For LiNbO3 (R3c), the uniaxial strain along x was sought at which the pressure equals 2.87 GPa to within 0.20 GPa, using the unnamed code with PBE. Calculations are available only at -3, -2.25, -1.5 and -0.75 %.

Starting at -0.75 % gave 0.77 GPa.

It is known that stretching a crystal lowers the pressure in it. Because the current value is too low, -2.25 % was chosen next, and it yielded 2.47 GPa.

Since the target was approached but not reached, the setting was taken further to -3 %, where 3.37 GPa was obtained.

Between -3 % and -2.25 %, two adjacent settings, the target of 2.87 GPa is crossed, but neither result is close enough to it. The nearest value is 2.47 GPa, for -2.25 %. By linear interpolation, the target would be reached at about -2.58 %.

The following table collects every run described in this section, ordered as they were made.

| strain (%) | pressure (GPa) |
|---|---|
| -0.75 | 0.77 |
| -2.25 | 2.47 |
| -3 | 3.37 |